Finding the share of Al replaced by Ga that gives Al2TeSe (single layer) a target lattice parameter a

The task is to find the share of Al replaced by Ga that gives Al2TeSe (single layer) a lattice parameter a of 3.8680 Å, to within 0.0004 Å. The runs use PBEsol+D3(BJ) in GPAW. Calculations are available only at the following settings: 0, 33.3, 50, 83.3 and 100 %.

We start at 0 % and obtain 3.8527 Å. Starting at an extreme setting gave a value below the target. The remaining candidates therefore all lie on one side, and 50 % is tried next. The result is 3.8651 Å. The last step did not go far enough. At 83.3 % the result is 3.8680 Å. The search is complete, since the result now meets the target of 3.8680 Å within the tolerance. It used three runs.